### Finding the share of Au replaced by Pt that gives ScAu (CsCl type) a set density

The task was to find the share of Au replaced by Pt that brought the density of ScAu (CsCl type) to 11.196 g/cm³, within 0.040 g/cm³. Calculations were done with AM05 in SIESTA. Runs were possible only at 0, 33.3, 66.7 and 100 %.

The first run, at 100 %, gave 11.520 g/cm³.

Because the first run, at an extreme setting, already gave a value that was too high, the search could only move in one direction. 33.3 % came next and gave 10.924 g/cm³.

A straight line through the last two runs reached the target at about 64 %. The nearest available setting was 66.7 %, which gave 11.208 g/cm³.

This met the target of 11.196 g/cm³ within the tolerance after three runs in total.